This search concerns Re (hcp): which pressure brings its elastic constant C44 to 177.9 GPa, within 0.5 GPa? Each run is a calculation with PBEsol in Quantum ESPRESSO. The available settings are limited to 0, 2, 4 and 8 GPa, and no runs can be made at other values.

The initial run at 0 GPa gives a value of 172.2 GPa.

Since the first run was made at an extreme setting and returned a value that was too low, the search can continue in one direction only. The next run used 4 GPa and gave 177.6 GPa. The result lies within the tolerance of the target value, so the search is complete after two runs.